The aim is to find the strain along [100] under uniaxial stress that brings the uniaxial stress of BaHfGe2Cl (Cc) to -1.42 GPa, to within 0.10 GPa. Each run is a calculation with r2SCAN in VASP. Calculations are available only at -2.4, -1.2, +1.2 and +2.4 %.

The first run, at +1.2 %, gives 0.67 GPa.
So far the value is too high. It is known that more stretching needs more tensile stress, and this points to -2.4 % as the next setting. The calculation there gives -1.38 GPa.
The target is reached within the tolerance, and the search finishes here.